The aim is to identify, among 13 films with (100) faces, one with an ionisation energy of 4.59 eV (within 0.10 eV), calculating candidates one after another with PBE in GPAW.

For reference, the table below lists the band gap of all candidates, taken from earlier calculations.

| candidate | crystal structure | film | band gap (eV) |
|---|---|---|---|
| CO2(100) | P4_12_12 | 6.1 Å | 5.0 |
| Cd3Se2S(100) | Imm2 | 6.5 Å | 1.6 |
| YScAlN3(100) | C2/m | 9.6 Å | 0.8 |
| SiGe2(100) | Pmn2_1 | 6.0 Å, H-capped | 1.5 |
| Ge3Sn2(100) | C2/m | 12.5 Å, H-capped | 0.2 |
| AlIn4P5(100) | Imm2 | 8.3 Å | 1.4 |
| Ge3Sn(100) | Pmn2_1 | 8.4 Å, H-capped | 1.2 |
| Cs2PdI6(100) | I4/mmm | 9.2 Å | 0.9 |
| Si3GeO8(100) | Cmmm | 9.1 Å | 2.9 |
| Li3AgBrCl3(100) | I4mm | 12.9 Å | 2.6 |
| In3Sb2P(100) | I-4m2 | 9.1 Å | 0.5 |
| NaCuO2(100) | C2/m | 8.6 Å | 0.4 |
| Cd4PbSe5(100) | Imm2 | 4.4 Å | 2.1 |

Earlier results for films with (100) faces show that those with a larger band gap mostly have a higher ionisation energy. This trend guided the choice of candidates. To begin, Cs2PdI6(100) is taken, giving an ionisation energy of 5.83 eV. As the value is above the target, Ge3Sn2(100) is chosen next for its smaller band gap of 0.2 eV, and it gives 4.52 eV. The search thus ends with this crystal, which meets the target within the tolerance.